# Selecting among crystals of space group P3m1 that contain nitrogen by density

The aim was to identify which of 10 crystals of space group P3m1 that contain nitrogen had a density of 6.4 g/cm³ within 0.1 g/cm³. Candidates were calculated one after the other with optB88-vdW in SIESTA 5.4.2.

The previously known mean atomic mass of the candidates is tabulated below.

| candidate | mean atomic mass (u) |
|---|---|
| In3Sb2N | 100.33 |
| Sc5InSbN5 | 44.28 |
| SiPbN2 | 65.82 |
| AlBPN | 20.69 |
| V4CN3 | 32.23 |
| GaAlN2 | 31.18 |
| InAlN2 | 42.45 |
| GaBPN | 31.38 |
| GaIn3N4 | 58.78 |
| Al3InAsN3 | 39.09 |

The selection relied on a trend observed earlier for crystals of space group P3m1 that contain nitrogen: where the mean atomic mass was higher, the density was mostly higher as well.

The first candidate was SiPbN2, with a calculated density of 7.0 g/cm³.

The result exceeded the target, so a candidate with a lower mean atomic mass was calculated next. For GaIn3N4, with 58.78 u, the result was 6.4 g/cm³.

This crystal was accordingly the one sought, and no further candidates were examined after two runs.